# Extinction coefficient at 589 nm of MgP4 (P2_1/c) as a function of share of P replaced by As

The share of P replaced by As at which the extinction coefficient at 589 nm of MgP4 (P2_1/c) reaches 1.50, within 0.05, is sought by calculations with PBEsol in VASP 6.6.1. Runs are restricted to 0, 12.5, 50, 75 and 100 %.

A value of 0.59 results from the initial run at 12.5 %. This is too low, and one run does not show which way to go, so a second run is made at 75 %. It gives 1.22. The direction of the last step was correct, though not sufficient. At 100 %, further along, 1.47 is obtained. The target of 1.50 is thereby met within the tolerance. No further runs are needed.